# Search among crystals of space group Cmmm that contain palladium for a crystal with a given minimum optical phonon frequency

This search looked for a crystal among 14 crystals of space group Cmmm that contain palladium whose minimum optical phonon frequency was 81 cm⁻¹ to within 1 cm⁻¹. Each candidate was calculated separately with EAM in LAMMPS. The following values of bulk modulus, one per candidate, came from earlier calculations.

```
candidate,bulk modulus (GPa)
Fe2CoPd,157.6
Co2PdPt,223.2
CoNiPdPt,208.1
Co3Ni2Pd5,176.5
Co3Pd,174.8
Fe2Ni9Pd,160.4
FeCoPd2,186.6
CuPd3,179.4
Ni5Pd2Pt,179.8
FePd3,194.9
Ni9PdPt2,199.2
Ni2PdPt,198.4
Fe9Pd2Pt,145.4
CoNi2Pd,161.0
```

The choice was guided by earlier results for crystals of space group Cmmm that contain palladium: in most of them, a higher bulk modulus came with a lower minimum optical phonon frequency. The first candidate was Co2PdPt, with a minimum optical phonon frequency of 59 cm⁻¹. The result was below the target, so the next candidate had a lower bulk modulus. This was FePd3 (194.9 GPa), which gave 74 cm⁻¹. A straight line through the last two results put the target at a bulk modulus of about 181.7 GPa. Of the remaining candidates, Ni5Pd2Pt came nearest, with 179.8 GPa, and it gave 77 cm⁻¹. The last two results, joined by a straight line, suggested a bulk modulus of about 159.7 GPa. The next run was therefore for Fe2Ni9Pd, at 160.4 GPa, and gave 81 cm⁻¹. With a result within the tolerance around the target of 81 cm⁻¹, this crystal was taken as the match after four runs.